# Solution: choosing among films with (100) faces by ionisation energy

Here the candidates are 11 films with (100) faces, and the target is an ionisation energy of 7.041 eV within 0.060 eV. We compute it with HISS in the unnamed code for one crystal at a time. The crystal structures had been relaxed with HSE06 before these calculations. Previous calculations have already given the band gap of all candidates, summarised below.

```
candidate        crystal structure    film  band gap (eV)
Mg2CdSeS2(100)              Cmc2_1   6.2 Å            4.1
Ag3AsS4(100)                Pmn2_1  11.6 Å            2.8
TaZn2N3(100)                Cmc2_1   4.9 Å            3.7
Ag2SiSe3(100)               Cmc2_1   6.0 Å            2.9
InAg2BS4(100)                  I-4   5.5 Å            2.5
Ba2HfSe4(100)               I4/mmm   5.1 Å            2.8
Sn2Te5(100)                   C2/m  11.7 Å            1.5
TeO2(100)               P2_12_12_1  10.7 Å            4.5
Cd3Hg2SeS4(100)              I-4m2   8.3 Å            2.1
Pb3O4(100)                    Pbam  17.0 Å            2.6
SrAlGaSe4(100)              P4/nbm  15.3 Å            3.4
```

Earlier results for films with (100) faces show that those with a larger band gap mostly have a higher ionisation energy. We use this to decide which candidate to try next.

For InAg2BS4(100), the first crystal we calculate, the ionisation energy is 6.252 eV. With the value too low, the next choice is SrAlGaSe4(100), which has a larger band gap of 3.4 eV and gives 7.040 eV. This is the crystal that meets the target of 7.041 eV, so the search is complete.